Controlling the Poisson's ratio of MgNiSb (half-Heusler) by share of Ni replaced by Ag

For MgNiSb (half-Heusler), we seek the share of Ni replaced by Ag at which the Poisson's ratio comes to 0.287 within 0.001, using PET-OMAD-S calculations in UPET. Calculations are available only at 0, 25, 50, 75 and 100 %, so the answer must be chosen from these settings.

In the first run, at 75 %, the value obtained is 0.335. With the value above the target and no slope available from one run, a second run is made at 50 %, giving 0.290. The change was in the right direction yet fell short, and 0 % is tried next, with 0.271 as the result. The runs at 0 % and 50 % fall on either side of the target. A run at 25 %, lying between the two, gives 0.285. The target of 0.287 falls between the results for the neighbouring settings 25 % and 50 %, yet both miss it by more than the tolerance. The nearest result is 0.285 for 25 %. Linear interpolation places the target at about 35 %.